### Crystals of space group I-4 that contain phosphorus: search for a crystal with the required density

The objective was a density of 3.42 g/cm³, within 0.10 g/cm³, from one of 11 crystals of space group I-4 that contain phosphorus. Candidates were calculated one after another in VASP with PBEsol.

The table below gives the known mean atomic mass for every candidate.

| candidate | mean atomic mass (u) |
|---|---|
| In4SbAs2P | 95.2 |
| Al2AsPO8 | 24.0 |
| Li8PH2N | 8.5 |
| Al4As3PO16 | 25.8 |
| CsP4F13 | 28.0 |
| Zn2InPN4 | 41.6 |
| LiZnPSe4 | 59.9 |
| LiZnPO4 | 23.9 |
| Li2CuPS4 | 29.6 |
| LiMnPO4 | 22.4 |
| Al5As4P | 46.6 |

Earlier results for crystals of space group I-4 that contain phosphorus showed that those with a higher mean atomic mass mostly had a higher density. This trend was used to choose the next candidate.

The initial candidate, CsP4F13, yielded a density of 2.70 g/cm³. With the result too low, the search moved to a higher mean atomic mass: Al5As4P (46.6 u), which gave 3.45 g/cm³. This crystal satisfied the criterion, and the search was closed.